**Screening films with (110) faces that contain indium for a target surface energy**

This study searches among 13 films with (110) faces that contain indium for one with a surface energy of 0.45 J/m², to within 0.05 J/m², calculating candidates one by one with PET-OMAD-S in UPET.

The mean nearest-neighbour distance of each candidate is already known from earlier calculations and is listed in the table below.

| candidate | crystal structure | film | mean nearest-neighbour distance (Å) |
|---|---|---|---|
| YInN2(110) | P4/mmm | 11.9 Å | 2.332 |
| InAu(110) | P4/mmm | 10.4 Å | 2.886 |
| Sc3InN4(110) | P4/mmm | 11.4 Å | 2.201 |
| In2Ge(110) | antifluorite | 7.2 Å | 2.904 |
| InN(110) | rock salt | 10.0 Å | 2.251 |
| InAlN2(110) | I-42d | 6.6 Å | 1.902 |
| TiIn(110) | P4/mmm | 4.2 Å | 2.867 |
| InP(110) | zinc blende | 12.6 Å | 2.526 |
| In(110) | fcc | 9.8 Å | 3.178 |
| In2AsP(110) | I-42d | 8.5 Å | 2.554 |
| InNi2Sn(110) | Heusler | 4.5 Å | 2.625 |
| ScInN2(110) | P4/mmm | 11.4 Å | 2.232 |
| AlInCu(110) | half-Heusler | 8.6 Å | 2.566 |

Earlier results for films with (110) faces that contain indium show that those with a larger mean nearest-neighbour distance mostly have a lower surface energy. This trend guides the choice of the next candidate.

Starting with InN(110), we obtain 1.65 J/m². The result lies above the target, so the next choice is In2Ge(110), with a larger mean nearest-neighbour distance of 2.904 Å. This gives 0.39 J/m². A straight line through the last two results puts the target at a mean nearest-neighbour distance of about 2.873 Å. Of the crystals left, TiIn(110) comes nearest (2.867 Å), and it gives 1.34 J/m². To bring the value down toward the target, we move to a larger mean nearest-neighbour distance with InAu(110), whose mean nearest-neighbour distance is 2.886 Å. Its result is 0.46 J/m². Its result matches the target of 0.45 J/m² within the tolerance, so the search stops after four runs with this crystal.